To locate the strain along [11-20] under uniaxial stress at which HfCo6Ge6 (P6/mmm) attains a transverse strain of -0.23 % within 0.04 %, we performed PBEsol calculations in VASP 6.6.1 at several settings. The setup permits computations at -2, -1, +1 and +2 %, and no further settings are included in the series.

We begin at +2 %, where the calculation yields -0.42 %. As the current result is too low and a crystal that is stretched in one direction usually shrinks across it, the search continues on the side this indicates, with -1 %. That run gives 0.23 %. A straight line through the last two runs reaches the target at about +1.1 %. The nearest available setting is +1 %, and there the calculation gives -0.22 %. The result therefore agrees with the target of -0.23 % within the tolerance, and no further runs are needed.